### Sulfur-doped crystals screened by substitution energy

Among 11 sulfur-doped crystals, one is sought whose substitution energy lies within 0.03 eV of -3.52 eV. Each candidate is calculated in turn with PET-MAD-S 1.6+D3(BJ) in UPET. The table below lists the change in volume per atom of each candidate, taken from earlier calculations.

```
candidate  crystal structure                     defect  change in volume (%)
Ga2AsP                    Pm  S-doped, cell of 24 atoms                  -0.4
AgCl               rock salt  S-doped, cell of 32 atoms                   0.4
Ga4As3P                P-43m  S-doped, cell of 32 atoms                   0.6
Al2GaAs2P               P3m1  S-doped, cell of 24 atoms                  -0.9
MgH2SeO5                C2/c  S-doped, cell of 36 atoms                  -2.1
In3AsP2                 Pmm2  S-doped, cell of 24 atoms                  -0.4
In6AsP5                   Cm  S-doped, cell of 24 atoms                   0.4
Ga5As3P2                 R3m  S-doped, cell of 40 atoms                   0.5
MoSe2                    R3m  S-doped, cell of 36 atoms                  -0.5
Mo4Te3Se5               P3m1  S-doped, cell of 36 atoms                  -0.5
Bi4Se3                  R-3m  S-doped, cell of 28 atoms                  -0.3
```

Earlier results for sulfur-doped crystals show that those with a larger change in volume per atom mostly have a higher substitution energy. This guides the choice of candidates.

First to be calculated is S-doped In6AsP5, with -0.56 eV. The result exceeds the target. The next candidate therefore has a smaller change in volume per atom: S-doped MgH2SeO5 (-2.1 %), which gives -3.51 eV. The crystal sought has thus been found, and the search is complete.